Finding the share of K replaced by Na that gives K3CoF6 (Fm-3m) the wanted mean nearest-neighbour distance

Task: find the share of K replaced by Na at which the mean nearest-neighbour distance of K3CoF6 (Fm-3m) reaches 2.1199 Å, within 0.0040 Å. Calculations use PBEsol in VASP 6.6.1. Results can be obtained only for 0, 33.3, 66.7 and 100 %.

At 0 %, the first calculation gives 2.2030 Å. Run one was made at an extreme setting and came out too high. That leaves settings on one side only. 66.7 % is next, with a result of 2.1861 Å. Right direction, too small a step. We go on to 100 %. Result: 2.1175 Å. The target was 2.1199 Å. This result is within the tolerance, so the search stops. An exact 2.1199 Å would fall near 98.8 %, interpolated between runs.

The table gives every run described above, in order of execution.

| share replaced (%) | mean nearest-neighbour distance (Å) |
|---|---|
| 0 | 2.2030 |
| 66.7 | 2.1861 |
| 100 | 2.1175 |